# Finding the biaxial strain in the (001) plane at which VCrNi8 (P4/m) has the desired volume per atom

This search concerns VCrNi8 (P4/m): which biaxial strain in the (001) plane brings its volume per atom to 10.33 Å³, within 0.02 Å³? Each run is a calculation with PBEsol in VASP. Calculations are possible at -2.4, -1.2, 0, +1.2 and +2.4 % and at no other settings.

The first run, at 0 %, gives 10.55 Å³. As stretching a crystal usually gives it more volume, and the present result is too high, the setting -2.4 % lies on the appropriate side. Its run gives 10.34 Å³. The result lies within the tolerance of the target value, so the search is complete after two runs.